The question is which of 17 crystals that contain vanadium reaches a maximum zone-centre phonon frequency without LO shift of 369 cm⁻¹, with a tolerance of 30 cm⁻¹. Candidates are calculated individually with MACE-MPA-0 in MACE 0.3.16.

For each candidate, the mean nearest-neighbour distance from earlier calculations is given below.

```
candidate             mean nearest-neighbour distance (Å)
VSb3N5 (Cm)                                        1.9959
V2Ni6Si3Ge (P3m1)                                  2.3985
HfV (WC type)                                      2.8668
ZrV2N3 (I4/mmm)                                    2.0075
V3MoSi2 (Fmm2)                                     2.4530
ZrV3N4 (Cmmm)                                      2.0792
Ba2VSiO6 (P4/mmm)                                  2.0714
TaVBe2C2 (P-6m2)                                   1.9528
La2VPtO6 (P4/mmm)                                  2.1585
TiNbVN3 (P3m1)                                     2.0936
ScVMnCo (P4mm)                                     2.5434
VCo2NiSi2 (P2_1/m)                                 2.3107
Li4VCO6 (C2)                                       1.6772
VWN2 (P3m1)                                        1.8720
VCoSi (half-Heusler)                               2.3690
VWN2 (P-3m1)                                       2.1225
Hf2TiVN4 (P2/m)                                    2.1749
```

The candidates are crystals that contain vanadium. For such crystals that contain vanadium, earlier results link a larger mean nearest-neighbour distance with a lower maximum zone-centre phonon frequency without LO shift in most cases. The choice relies on this link.

Starting with ScVMnCo, the result is 241 cm⁻¹. Below target. Next is V2Ni6Si3Ge, chosen for its smaller mean nearest-neighbour distance (2.3985 Å), with the result 342 cm⁻¹. This crystal is the one that was looked for, and the search ends here.